The question is this. Which of 9 crystals of space group Im-3m has a volume per atom of 18.03 Å³, within 0.50 Å³? The volume per atom is calculated for one candidate at a time, with PBE in the unnamed plane-wave code.

The table gives the mean atomic mass of each candidate. These values are known in advance.

| candidate | mean atomic mass (u) |
|---|---|
| GaSe3 | 77 |
| Li5Ti3 | 22 |
| GaS3 | 41 |
| Lu3Au | 180 |
| GaO3 | 29 |
| WSi4 | 59 |
| PdGe3O4 | 49 |
| Si3S | 29 |
| MgO3 | 18 |

The choice is guided by a trend. For crystals of space group Im-3m, those with a higher mean atomic mass mostly show a larger volume per atom. A first calculation, for GaS3, gives a volume per atom of 17.51 Å³. This is too low. The next candidate should have a higher mean atomic mass. We take PdGe3O4, with a mean atomic mass of 49 u. It gives 11.91 Å³. Contrary to the guide, PdGe3O4 took us further from the target. Evidently the mean atomic mass does not decide everything. We go on. Since the result is below the target, I picked WSi4, whose mean atomic mass is higher, at 59 u. It came out at 17.93 Å³. With this result the target is met. The search ends here.